# Identification of a crystal with a given volume per atom among crystals of the NiAs type

This section searches 12 crystals of the NiAs type for a volume per atom of 8.420 Å³ within 0.700 Å³, calculating one candidate at a time with PET-MAD-S 1.6 in UPET.

The following table lists the candidates together with the mean atomic mass of each, already known.

| candidate | mean atomic mass (u) |
|---|---|
| MgAu | 110.64 |
| ZnTe | 96.49 |
| GaS | 50.89 |
| AlSb | 74.37 |
| HgTe | 164.09 |
| VN | 32.47 |
| CdTe | 120.00 |
| BAs | 42.87 |
| BiAs | 141.95 |
| NbP | 61.94 |
| CdRh | 107.66 |
| PbC | 109.61 |

Among crystals of the NiAs type, a higher mean atomic mass has mostly gone with a larger volume per atom in earlier results, and the choice is made accordingly.

The first calculation, for CdTe, yields a volume per atom of 28.578 Å³. The result exceeds the target. The next candidate is therefore BAs, whose mean atomic mass is lower at 42.87 u. Its result is 12.129 Å³. Since the value is too high, the search moves to a lower mean atomic mass and takes VN (32.47 u), which yields 8.608 Å³. This crystal is therefore the one sought, and the search ends.